Locating the strain along [010] under uniaxial stress at which FeNiB2 (Amm2) attains a required Fermi velocity

This section describes a search for the strain along [010] under uniaxial stress at which the calculated Fermi velocity of FeNiB2 (Amm2) equals 2.80 ×10⁵ m/s within 0.01 ×10⁵ m/s. All runs used PBEsol as implemented in GPAW. Runs are available at -2, -1, 0, +1 and +2 % and at no other settings.

Starting at +2 %, we obtain 3.09 ×10⁵ m/s. Since the first run was made at an extreme setting and the value obtained was too high, the remaining settings all lie on one side. Of these, 0 % is the next, and it gives 2.96 ×10⁵ m/s. The last two values, joined by a straight line, point to about -2.5 %. Since -2 % is the closest available setting, it was used next and gives 2.80 ×10⁵ m/s. With 2.80 ×10⁵ m/s at -2 %, the target of 2.80 ×10⁵ m/s is reached. The search took three runs.

A full record of the runs, in the order in which they were made, is given below.

| strain (%) | mean Fermi velocity (×10⁵ m/s) |
|---|---|
| 2 | 3.09 |
| 0 | 2.96 |
| -2 | 2.80 |